# Search over biaxial strain in its plane for a target minimum direct gap of HfSeS (single layer)

We look for the biaxial strain in its plane that brings the minimum direct gap of HfSeS (single layer) to 2.342 eV, to within 0.004 eV, with HSEsol calculations run in VASP 6.6.1. Relaxation of the structures had been done earlier, with LDA. No setting other than 0, +0.75, +1.5 and +2.25 % can be run.

The run at 0 % comes first and returns 2.310 eV. An extreme setting was tried first. Its result falls short of the target, which leaves settings on one side only. Next: +1.5 %, with 2.368 eV. A linear estimate based on the last two runs gives about +0.83 %. The closest setting available is +0.75 %, with 2.339 eV. The result is close enough to 2.342 eV, and the search ends here.